## Screening crystals that contain zinc by mean nearest-neighbour distance

This report follows a search among 12 crystals that contain zinc. The target is a mean nearest-neighbour distance of 1.699 Å within 0.030 Å, and we calculate each candidate with PET-OMat-S in UPET 0.3.1. The table below lists the mean atomic mass of each candidate, which is already known.

\begin{tabular}{lrr}
\hline
candidate & structure & mean atomic mass (u) \\
\hline
Ca2ZnP2 & I4/mmm & 41 \\
Mg3Zn2CdTe6 & Cm & 90 \\
Hf2ZnC & P6\_3/mmc & 109 \\
CaZnCdS3 & P3m1 & 52 \\
ZnPt & WC type & 130 \\
ZnGeH6 & Imma & 18 \\
Zn2TeSe & Pmn2\_1 & 84 \\
K4MnZnTe4 & I222 & 79 \\
Zn3Ge3B2C2 & P-6m2 & 46 \\
MgZn2CdO4 & Amm2 & 41 \\
ZnSi2GeN4 & I-4 & 31 \\
Zn4CdSe3S2 & I-4m2 & 67 \\
\hline
\end{tabular}

Among crystals that contain zinc, a higher mean atomic mass mostly goes with a larger mean nearest-neighbour distance, according to earlier results. The search uses this to pick candidates.

For Zn2TeSe, the first candidate, we get 2.535 Å. The last value lies above the target, so the next candidate needs a lower mean atomic mass. We choose ZnGeH6 (18 u), which gives 1.687 Å. This crystal meets the criterion, and the search closes.